Comparing crystals that contain gallium against a target band gap

This brief searches 9 crystals that contain gallium for one whose band gap is 2.06 eV, to within 0.10 eV. Each candidate is calculated in turn with HSE06@PBE, using GPAW 26.7.0. Structural relaxation was done beforehand, with PBEsol.

Already available for all candidates is the mean atomic mass, shown in the table.

| candidate | structure | mean atomic mass (u) |
|---|---|---|
| Al3Ga5N8 | I-4m2 | 34 |
| AlGa7C2O8 | P1 | 37 |
| GaSb | zinc blende | 96 |
| Ga2InBN4 | Cm | 40 |
| AlGa6InN8 | P-42m | 42 |
| Ga4N3F3 | C2 | 38 |
| Ga3As2N | Cmc2_1 | 62 |
| Y2AlGaAs4 | Cm | 72 |
| YAl6GaN8 | C2/m | 27 |

Earlier results indicate that, for crystals that contain gallium, the band gap is mostly smaller where the mean atomic mass is higher. The choice of candidates follows this pattern. The first candidate is GaSb, and its band gap comes out as 0.77 eV. To bring the value up, the search moves to a lower mean atomic mass. With 72 u, Y2AlGaAs4 is chosen, and it gives 1.07 eV. Since the value is too low, we turn to Ga3As2N, with a lower mean atomic mass of 62 u. The result is 1.48 eV. A linear estimate based on the last two results points to a mean atomic mass of about 48 u, and AlGa6InN8, the nearest remaining candidate at 42 u, yields 2.77 eV. No match was found. The expected mean atomic mass lies between 42 u and 62 u, based on the results collected and on the rule that steered the search. None of the candidates not yet tried falls inside this interval. The one that came closest was Ga3As2N, with 1.48 eV.